Our goal is a transverse strain of -0.7 % for As2Se3 (C2/m), within 0.1 %, and the setting we can change is the strain along [010] under uniaxial stress. We find it by running rev-vdW-DF2 calculations in Quantum ESPRESSO 7.5. We cannot choose any setting we like here. The only ones we can run are -2, -1, +1 and +2 %.

As a starting point we choose -1 %, and the calculation gives 0.3 %.

At this point the result is too high. Here a basic fact helps us: a crystal that is stretched in one direction usually shrinks across it. Following it, we choose +1 % for the next run and obtain -0.3 %.

If we draw a straight line through the last two results, it meets the target at roughly +2.3 %. We take the closest available setting, +2 %, and get -0.7 %.

This is within the tolerance, so we stop. In total the search needed three runs.